The aim is the pressure at which NbVSiN (R3m) has a mean nearest-neighbour distance of 2.1647 Å, within 0.0009 Å. Runs with PBEsol in VASP are used to find it. The available settings are limited to 0, 1.5, 3, 4.5 and 6 GPa.

The search starts at 1.5 GPa, which gives 2.1778 Å. It is known that pressure usually brings the atoms closer together. The value so far being too high, 3 GPa was chosen next and gave 2.1733 Å. A linear estimate from the last two results puts the target near 5.9 GPa. The closest setting is 6 GPa, which gives 2.1648 Å. This lies within the tolerance of the target, so the search ends.